### Al6Sb3AsP2 (Cm): reaching a target transverse strain by varying the strain along [001] under uniaxial stress

Search for Al6Sb3AsP2 (Cm): at what strain along [001] under uniaxial stress is the transverse strain equal to -0.4 %, within 0.1 %? Each run is a PET-OMAD-S calculation in UPET. Runs are available only at -1.6, -0.8, +0.8 and +1.6 %.

The first run is at -0.8 %. It gives 0.2 %.

So far the value is too high. The search moves to +1.6 % because a crystal that is stretched in one direction usually shrinks across it. Result: -0.5 %.

This meets the target of -0.4 %. No further runs.

An interpolation between the runs puts exactly -0.4 % at about +1.257 %.